This search targets a volume per atom of 27.46 Å³ (within 0.20 Å³) for GaSb (zinc blende) by varying the isotropic strain. All runs use PBE in the unnamed code. I could only run calculations at -3, -2.5, -2, -1, -0.5, 0, +0.5, +1, +1.5, +2 and +3 %, so the answer is restricted to these settings.

I start at 0 % and obtain 29.99 Å³.

At this point my result was too high. It is known that a stretched lattice has more volume per atom, so the next setting I chose was -2 %, and it yielded 28.22 Å³.

A linear estimate from the last two points gives about -2.86 %. I therefore run at -3 %, the nearest available setting, and get 27.37 Å³.

The run at -3 % gives 27.37 Å³ and thus meets the target. In total, I needed three runs.